The task was to set the biaxial strain in the (001) plane so that Al3NiRu2 (Cmmm) had a strain normal to the plane of -0.92 %, within 0.20 %. Calculations with SevenNet-l3i5 in SevenNet 0.13.0 answered it. The available settings were -1.5, -0.75, +0.75 and +1.5 %. No others could be used.

A first run at -1.5 % came out at 1.82 %. We had a value that was too high. The physics was clear: a crystal that is stretched in a plane usually gets thinner across it. So -0.75 % came next. Its result was 0.89 %. A linear estimate put the target at about +0.71 %. The next run used +0.75 %, the nearest setting. Result: -0.82 %. The result was close enough to the target of -0.92 %. The search ended after three runs.